We look for the biaxial strain in the (001) plane that gives CuRh2Se4 (spinel) a strain normal to the plane of -0.91 %, to within 0.20 %. Each run is a PBEsol calculation in VASP. The choice of settings is fixed. Calculations can be done at -1.6, -0.8, +0.8 and +1.6 %, and at no other values.

We start at -1.6 %. The result is 1.82 %. We know that a crystal that is stretched in a plane usually gets thinner across it. The current value is too high. This points to -0.8 % as the next setting. The result is 0.90 %.

By a straight line through the last two points, the target lies at about +0.77 %. The run at +0.8 %, the nearest setting, gives -0.90 %. This is within the tolerance. The search ends.